Our question: at what pressure does the mean nearest-neighbour distance of TiCr3Mo4N8 (P3m1) reach 2.0950 Å, within 0.0007 Å? We answer it with MACE-MPA-0 calculations in MACE. Our choice is limited to 0, 2, 4, 6 and 8 GPa. Any other setting is outside what we can compute.

First try: 0 GPa. This gives 2.1071 Å. Physics tells us that pressure usually brings the atoms closer together. The value is too high, so we step to 4 GPa. The result is 2.0998 Å.

A linear estimate gives about 6.6 GPa. We pick 6 GPa, the closest available setting. The run gives 2.0963 Å. We are closer, yet not there. Going further, to 8 GPa, we get 2.0930 Å. Here we must stop. The results for 6 GPa and 8 GPa bracket the target of 2.0950 Å. Yet both miss the tolerance, and there is no setting between them. We report 6 GPa as the closest, with 2.0963 Å. Linear interpolation puts the target near 6.8 GPa.